## A search of crystals of space group P2/m for a specified band gap

Among 9 crystals of space group P2/m, we look for a band gap of 2.59 eV, within 0.07 eV, by computing one candidate at a time with HSE06 in VASP 6.6.1. We relax all crystal structures with PBEsol before these calculations.

The table below lists the mean atomic mass, which we know in advance for all candidates.

| candidate | mean atomic mass (u) |
|---|---|
| Y5InN6 | 54 |
| ZrHf2GeO8 | 54 |
| ScAlGa2N4 | 33 |
| BaCaMg4Sb4 | 76 |
| BaCaMg4Bi4 | 111 |
| BaCaMg4As4 | 57 |
| BaCaMg4P4 | 40 |
| MgPb7S8 | 108 |
| NbVO5 | 32 |

The choice of candidates follows a trend seen in earlier results for crystals of space group P2/m. In these, a higher mean atomic mass usually comes with a smaller band gap.

We start with BaCaMg4Sb4 and obtain a band gap of 1.32 eV. This is too low, so we turn to a crystal with a lower mean atomic mass: ScAlGa2N4, with a mean atomic mass of 33 u, gives 2.60 eV. This makes it the crystal sought, and the search stops here.